The workflow calculates the electron affinity of 11 films with (111) faces, one at a time. It stops when a result lies within 0.2 eV of 3.5 eV. The calculations use r2SCAN in VASP. PBEsol was used for an earlier relaxation of the crystal structures.

For each candidate, the band gap is already known from earlier calculations. The table shows these values.

| candidate | crystal structure | film | band gap (eV) |
|---|---|---|---|
| Ag8SeO3(111) | – | 11 Å, Se at the surface | 0.9 |
| Ca2OsH6(111) | Fm-3m | 12.4 Å | 3.1 |
| Sr3Cl2F4(111) | – | 10 Å, Cl at the surface | 6.0 |
| Si3H(111) | – | 9 Å, H-capped, H at the surface | 1.3 |
| SrF2(111) | fluorite | 16.6 Å | 7.3 |
| Si3Cl(111) | – | 9 Å, H-capped, Cl at the surface | 1.2 |
| Mg2Si(111) | antifluorite | 18.3 Å | 0.6 |
| Si3Br(111) | – | 9 Å, H-capped, Br at the surface | 1.1 |
| CaICl(111) | – | 8 Å, I at the surface | 4.8 |
| Cs2SnI6(111) | Fm-3m | 20.0 Å | 0.4 |
| C(111) | diamond | 18.5 Å, H-capped | 3.0 |

In earlier results for films with (111) faces, the band gap and the electron affinity mostly move in opposite directions. Candidates with a larger band gap are therefore expected to have a smaller electron affinity. This guides the choice.

The search starts with Cs2SnI6(111). The result is 5.4 eV.

The value exceeds the target. A crystal with a larger band gap is chosen next: C(111), at 3.0 eV. It gives 0.5 eV.

From the two latest results, a linear estimate puts the target at a band gap of 1.4 eV. The next candidate is Si3H(111), whose band gap is 1.3 eV. The calculation gives 3.6 eV.

The target of 3.5 eV is met by this crystal. The search stops after three runs.